The target is an effective hole mass of 2.152 mₑ, within 0.070 mₑ, among 11 crystals of space group Cm. The effective hole mass is obtained for one candidate at a time from rev-vdW-DF2 calculations in VASP.

The following table lists the band gap of the candidates, taken from earlier calculations.

```
candidate      band gap (eV)
SrSn3O4                0.836
CaSn3O4                1.056
Bi2Sb2Te3SeS2          0.511
ZnGe2SnO4              1.199
MgSn3O4                1.259
WMo3Te6Se2             0.662
WMoSeS3                0.908
WMoTe2Se2              0.756
GaB3P2N2               0.489
Sn8Se3S5               0.744
Mo2SeS3                0.807
```

Earlier results for crystals of space group Cm show that those with a larger band gap mostly have a larger effective hole mass. This guides the choice of candidates.

1. A first calculation for Bi2Sb2Te3SeS2 yields 0.301 mₑ.
2. As the value falls short of the target, the next candidate is chosen with a larger band gap. This is ZnGe2SnO4 (1.199 eV), which yields 1.598 mₑ.
3. With the value too low, MgSn3O4 is chosen next for its larger band gap of 1.259 eV. Its result is 2.163 mₑ.

This crystal is therefore the one sought, and the search ends.